Which crystal has a formation energy of -1.67 eV/atom, within 0.07 eV/atom? There are 11 crystals of space group P4/mmm to choose from. We calculate the formation energy for one at a time, with PBEsol in GPAW.

The mean atomic mass is known in advance for each crystal. Here are the values.

| candidate | mean atomic mass (u) |
|---|---|
| Sr2NbAlO6 | 39.11 |
| HfNbCN | 74.35 |
| HfVNi2 | 86.70 |
| RbSr3AsSe2 | 83.03 |
| Al4Co3Ru | 48.22 |
| Mg2TiSnO6 | 31.12 |
| Al4Ir15 | 157.43 |
| BaSr2Ru3O9 | 50.65 |
| HfRuSn2O6 | 61.30 |
| Al2SnPbO6 | 47.59 |
| KSn2PCl6 | 52.02 |

For crystals of space group P4/mmm, earlier results link the two properties: a higher mean atomic mass mostly comes with a higher formation energy. This tells us which candidate to try.

For Sr2NbAlO6, the first candidate, we get -3.06 eV/atom. We are too low. A crystal with a higher mean atomic mass should help. HfVNi2 has 86.70 u and gives -0.20 eV/atom. A linear estimate from the last two results gives a mean atomic mass of about 62.24 u. Among the crystals left, HfRuSn2O6 is nearest, at 61.30 u. There we get -1.64 eV/atom. The search ends here, since this crystal is the one we looked for.